Let's find which biaxial strain in the (001) plane brings the density of Si2Ge3SnN8 (Pm) to 4.84 g/cm³, within 0.01 g/cm³. The calculations use PBEsol in Quantum ESPRESSO. The set of possible runs is limited to -1.6, -0.8, 0, +0.8 and +1.6 %.

The first run, at 0 %, gives 4.87 g/cm³. The value so far is too high. We know that stretching a crystal usually lowers its density, so the next setting should lie on the side that corrects this. That points to +1.6 %, which gives 4.77 g/cm³. If we draw a straight line through the last two runs, it reaches the target at about +0.48 %. The nearest setting we can use is +0.8 %, and that gives 4.82 g/cm³. Neither 0 % nor +0.8 % gives a result within the tolerance of the goal, even though 4.84 g/cm³ lies between them and they are neighbours. The closer one is +0.8 %, which gives 4.82 g/cm³. Interpolating linearly between the two results, we would expect to reach the target at about +0.48 %.